Find the share of In replaced by Al for which the transverse speed of sound of InS (Pnnm) is 1.937 km/s, to within 0.040 km/s. The transverse speed of sound comes from PBEsol calculations in VASP. The available settings are 0, 25, 50, 75 and 100 %. There are no runs at any other setting.

We start at 50 %. That gives 2.374 km/s.

75 % next, since the result is too high and a single run shows no direction. It gives 2.525 km/s.

That step went the wrong way, so next is 0 %, on the other side. It gives 1.940 km/s.

That meets the target of 1.937 km/s within the tolerance, which ends the search.